This search targets a mean nearest-neighbour distance of 2.26 Å (within 0.05 Å) among 11 crystals that contain lanthanum. I calculate candidates one by one with PET-MAD-S 1.6 in UPET. Below, the candidates are listed with their mean atomic mass, which is already known.

| candidate | structure | mean atomic mass (u) |
|---|---|---|
| LaB2 | P6/mmm | 54 |
| LaIn2Sn | P4/mmm | 122 |
| KLaTe2 | R-3m | 108 |
| LaB6 | Pm-3m | 29 |
| LaO | rock salt | 77 |
| LaIr3B2 | P6/mmm | 123 |
| LaZnSbO | P4/nmm | 86 |
| La2ScAlO6 | I4/m | 45 |
| LaAu3 | Fm-3m | 182 |
| LaYO3 | cubic perovskite | 55 |
| La2ScTaO7 | Cmmm | 56 |

In earlier results for crystals that contain lanthanum, candidates with a higher mean atomic mass mostly showed a larger mean nearest-neighbour distance. I choose the next candidate accordingly.

I begin with LaAu3 and find a mean nearest-neighbour distance of 3.06 Å. Too high. A crystal with a lower mean atomic mass comes next, namely KLaTe2 at 108 u, which gives 3.32 Å. The value for KLaTe2 runs against the expected trend, so I cannot rely on the mean atomic mass alone. Since the value is too high, the next candidate should have a lower mean atomic mass. I take LaB6 (29 u), which yields 1.88 Å. Following a straight line through the last two results, the target should lie near a mean atomic mass of 50 u. The closest remaining candidate, LaB2 at 54 u, gives 2.23 Å. This crystal is the one sought, as its value is close enough to 2.26 Å to meet the tolerance.